The question here is at which biaxial strain in the (001) plane the volume per atom of LiAl (Fd-3m) reaches 16.20 Å³, within 0.03 Å³, and we answer it with r2SCAN calculations in the unnamed plane-wave code. What we have to work with is a fixed set of settings, namely -2, -1, 0, +1 and +2 %.

Beginning at -1 %, the result is 15.78 Å³. The value so far is too low, and since stretching a crystal usually gives it more volume, the next setting to try is +1 %, which gives 16.10 Å³.

Drawing a straight line through the last two points puts the target near +1.6 %, so we go to +2 %, the closest available setting, and get 16.27 Å³. Here the search ends without a setting that works. The target of 16.20 Å³ lies between the results for +1 % and +2 %, which are neighbours among the available settings, but neither result is within the tolerance. The closer of the two is +2 %, with 16.27 Å³, and a straight line between the two results would reach the target at about +1.6 %.